Matching a given band gap among crystals that contain caesium

The band gap of 17 crystals that contain caesium is calculated one candidate at a time, with r2SCAN in GPAW, until one comes within 0.20 eV of 1.29 eV.

Known values of the mean atomic mass for all candidates are given in the table.

| candidate | structure | mean atomic mass (u) |
|---|---|---|
| CsGa7 | R-3m | 77.62 |
| Cs2TiCl6 | Fm-3m | 58.49 |
| CsKPtC2 | P2/c | 78.22 |
| CsKPO3F | Pnma | 38.57 |
| CsGeIBr2 | Amm2 | 98.45 |
| Cs2ZnBr4 | Pnma | 92.97 |
| CsNaCl2 | R-3m | 56.70 |
| CsHgIBr2 | P4/mmm | 124.04 |
| CsAsTe2 | P4/mbm | 115.76 |
| CsRbO2 | Pmmn | 62.59 |
| CsRb2ScF6 | I4/m | 46.28 |
| CsPbI2Cl | P4/mmm | 125.87 |
| Cs2CuPbBr6 | Fm-3m | 101.60 |
| Cs2SBrF6 | Fm-3m | 49.18 |
| Cs3SnPb2I9 | P-3m1 | 138.26 |
| CsSrH3 | cubic perovskite | 44.71 |
| Cs2Tl2Br3Cl3 | Fmm2 | 102.06 |

Among crystals that contain caesium, earlier calculations indicate that those with a higher mean atomic mass generally have a smaller band gap, and the selection was made on this basis.

Starting with CsPbI2Cl, the calculated value is 1.73 eV.

Since the result is too high, Cs3SnPb2I9 is chosen next for its higher mean atomic mass of 138.26 u. Its calculated value is 1.22 eV.

Its value lies within the tolerance, and it is thus the crystal sought.